Which share of Ge replaced by Sn gives Si7Ge3C2 (Cm) the wanted density of states near the Fermi level

Question: which share of Ge replaced by Sn brings the density of states near the Fermi level of Si7Ge3C2 (Cm) to 0.25 states/eV per atom, within 0.01 states/eV per atom? Method: PBEsol+D3(BJ) in GPAW. The crystal structures had been relaxed with r2SCAN before these calculations. Calculations can be run at 0, 33.3, 66.7 and 100 % and at no other settings.

First run: 0.12 states/eV per atom at 33.3 %.

The value lies below the target. A second point is needed. At 100 %, the result is 0.25 states/eV per atom. The search ends here, after two runs. The result is within the tolerance.